### Pressure required for a target product of resistivity and mean free path in V (bcc)

For V (bcc), the pressure giving a product of resistivity and mean free path of 3.21 ×10⁻¹⁶ Ω m², within 0.02 ×10⁻¹⁶ Ω m², was sought. The runs used PBE in Quantum ESPRESSO 7.5. Runs were available for 0, 5, 10 and 20 GPa, and only for these.

The first run, at 0 GPa, gave 3.51 ×10⁻¹⁶ Ω m². The value from the first run was too high. That run had used an extreme setting, so all remaining settings lay on one side of it, and 5 GPa came next, giving 3.42 ×10⁻¹⁶ Ω m². Taking a straight line through the previous two runs, the target lay at about 16.7 GPa. 20 GPa was the nearest setting available and gave 3.20 ×10⁻¹⁶ Ω m². With this the target of 3.21 ×10⁻¹⁶ Ω m² was met within the tolerance, and the search stopped.